### Finding the number of layers that sets the electron affinity of GaSe (P6_3/mmc)

This search finds the number of layers for which the electron affinity of GaSe (P6_3/mmc) equals 3.740 eV within 0.010 eV. Calculations: MS2, GPAW. The structures were relaxed beforehand with PBE+D3(BJ). The available settings are 1, 2, 3 and 4 layers. No other settings can be run.

At 4 layers, the first run gives 3.844 eV.

The first run used an end setting and gave a value that was too high. Only settings on one side remain. The next is 3 layers, which gives 3.808 eV.

That is closer, but not there yet. Going further, to 1 layer, gives 3.582 eV.

At 1 layer and 3 layers the value is on opposite sides of the target. A run at 2 layers gives 3.740 eV.

The value is close enough. The search ends after four runs.

Here are all the runs, in the order they were carried out.

| layers | electron affinity (eV) |
|---|---|
| 4 | 3.844 |
| 3 | 3.808 |
| 1 | 3.582 |
| 2 | 3.740 |